Which of the crystals of space group Amm2 has the wanted density

Among 8 crystals of space group Amm2, we look for one that reaches a density of 5.861 g/cm³, within 0.200 g/cm³, calculating each candidate with SevenNet-l3i5 in SevenNet 0.13.0. For every candidate, we already know the mean atomic mass, listed here:

```
candidate  mean atomic mass (u)
TaPb2BiO6                 90.03
V3Mn3Sn2                  69.38
MgV2SnO8                  31.07
Zn3CdS3O                  52.59
In4SbP3                   84.25
MgTa2SnO8                 52.74
MgNb2SnO8                 38.07
TaAlPb2O6                 71.83
```

The choice follows a trend from earlier results for crystals of space group Amm2: those with a higher mean atomic mass mostly have a higher density.

We begin with Zn3CdS3O and obtain 4.295 g/cm³.

Since the value is too low, we choose V3Mn3Sn2, with a higher mean atomic mass of 69.38 u. The calculation gives 7.912 g/cm³.

Too high, so we pick a crystal with a lower mean atomic mass, namely MgTa2SnO8 at 52.74 u. It yields 6.176 g/cm³.

The search ends here without a match. The results so far, together with the rule that guides the search, place the wanted crystal at a mean atomic mass between 52.59 u and 52.74 u, but none of the untried candidates falls in that range. The closest result is that of MgTa2SnO8, at 6.176 g/cm³.